Which of 10 crystals of space group P3m1 has a volume per atom of 36.16 Å³, to within 0.30 Å³? We calculate the volume per atom with PET-MAD-S 1.6+D3(BJ) in UPET 0.3.1, one candidate at a time.

For each candidate the mean atomic mass is known in advance, as shown in the following table.

```
candidate    mean atomic mass (u)
Ga4Te2SeS                      81
Ga7InTe3Se5                    86
SbTeI                         125
Mg3SeS2                        36
Ca3Se2S                        52
In4Te2SeS                     103
Al4Te2SeS                      59
AlIn2Sb2As                     96
BaAlGeH                        59
CuBiSbCl                      107
```

In earlier results for crystals of space group P3m1, candidates with a higher mean atomic mass have mostly had a larger volume per atom, which points the search in a useful direction.

For the first candidate, Al4Te2SeS, the calculation gives 26.97 Å³. Too low. The next candidate, SbTeI, has a higher mean atomic mass (125 u) and gives 36.08 Å³. This result is within the tolerance of the target value, so the search stops, having needed two runs.